Among 11 films with (111) faces, the one with a maximum atomic spin moment of 3.07 μB, within 0.10 μB, was sought. The maximum atomic spin moment was calculated for one candidate at a time with PBE in FLEUR. The geometries were taken from an earlier relaxation with PBEsol.

The following table gives the density of states near the Fermi level of the candidates, taken from earlier calculations.

| candidate | crystal structure | film | DOS within 0.2 eV of the Fermi level (states/eV per atom) |
|---|---|---|---|
| Co2Ni3(111) | – | 10 Å, Co at the surface | 1.27 |
| La2MnGa3Cd3(111) | – | 10 Å, Cd at the surface | 0.97 |
| Co3Mo(111) | Cu3Au type | 8.2 Å | 1.15 |
| CuRu3(111) | Cu3Au type | 8.6 Å | 1.66 |
| Ni3Pt(111) | Cu3Au type | 8.3 Å | 1.59 |
| AlFe3(111) | Cu3Au type | 8.3 Å | 0.99 |
| Pt3Ru2Sn4(111) | – | 11 Å, Ru at the surface | 0.91 |
| Fe(111) | bcc | 10.5 Å | 1.15 |
| Ni3Cu(111) | – | 8 Å, Cu at the surface | 1.30 |
| Ni6CuPt(111) | – | 8 Å, Pt at the surface | 1.51 |
| MnPt3(111) | Cu3Au type | 6.7 Å | 1.09 |

Earlier results for films with (111) faces show that those with a higher density of states near the Fermi level mostly have a smaller maximum atomic spin moment. This relation was used to guide the choice of candidates. The first candidate is Co2Ni3(111), whose maximum atomic spin moment was calculated as 1.80 μB. This result is too low, so a candidate with a lower density of states near the Fermi level was taken next: La2MnGa3Cd3(111), with a density of states near the Fermi level of 0.97 states/eV per atom. It gave 3.03 μB. This crystal is thus the one that was looked for, and no further candidates were calculated.